**Picking from crystals that contain carbon a crystal with the right effective electron mass**

I looked for one of 12 crystals that contain carbon with an effective electron mass of 0.39 mₑ within 0.03 mₑ, calculating the candidates one by one with PBE in SIESTA 5.4.2. These calculations start from structures relaxed earlier with r2SCAN.

Earlier calculations already give us the band gap for every candidate, listed here:

| candidate | structure | band gap (eV) |
|---|---|---|
| Cs4PdPtC4 | P-3m1 | 1.563 |
| Si5SnC6 | C2 | 1.402 |
| Cs2PtC2 | P-3m1 | 1.288 |
| Na2ScPCO7 | P2_1/m | 4.391 |
| CsKPtC2 | P2/m | 0.763 |
| CsKPtC2 | P2/c | 1.193 |
| Tl2CO3 | P6_3/mcm | 0.553 |
| ZrSiC2 | P6_3mc | 0.847 |
| Cs2CO3 | P6_3/mcm | 3.531 |
| Rb2CO3 | P6_3/mcm | 3.921 |
| K2PtC2 | P-3m1 | 1.035 |
| CsLuC2O6 | C2/c | 4.280 |

Past results for crystals that contain carbon show the band gap and effective electron mass rising together for the most part, with a larger band gap generally meaning a larger effective electron mass. That shaped the order of the search.

For Cs2CO3, the first candidate, the effective electron mass came out as 0.62 mₑ. Too high, so I moved to a crystal with a smaller band gap, namely Cs4PdPtC4 (1.563 eV), which gave 0.42 mₑ. This crystal fits the target, so no further candidates needed checking.